Goal: pick, from 13 crystals that contain magnesium, a crystal with a minimum direct gap of 4.15 eV within 0.20 eV. The minimum direct gap comes from SCAN runs in VASP, one candidate at a time. We relax all structures with r2SCAN before these calculations.

The following table gives the mean atomic mass of every candidate.

| candidate | mean atomic mass (u) |
|---|---|
| MgZn3O4 (R-3m) | 35.6 |
| MgTiO3 (R3c) | 24.0 |
| MgZn4O5 (I-4m2) | 36.6 |
| MgGeO2 (Pnma) | 32.2 |
| Mg2Zn3O5 (Cm) | 32.5 |
| MgZrO3 (R3c) | 32.7 |
| MgC2 (I4/mmm) | 16.1 |
| MgSO4 (Cmcm) | 20.1 |
| MgZnHgTe3 (Imm2) | 112.2 |
| Mg6Te5Se (Cmmm) | 71.9 |
| MgZnO2 (P3m1) | 30.4 |
| MgCdSn2P4 (I-4) | 62.3 |
| LaYMgO4 (Aem2) | 45.2 |

Earlier results for crystals that contain magnesium show that a higher mean atomic mass mostly goes with a smaller minimum direct gap. This guides the choice of the next candidate.

We start with MgZrO3, which gives 5.29 eV. That is too high, so the next candidate has a higher mean atomic mass: LaYMgO4, at 45.2 u. It gives 4.35 eV. This crystal meets the target of 4.15 eV, so the search ends after two runs.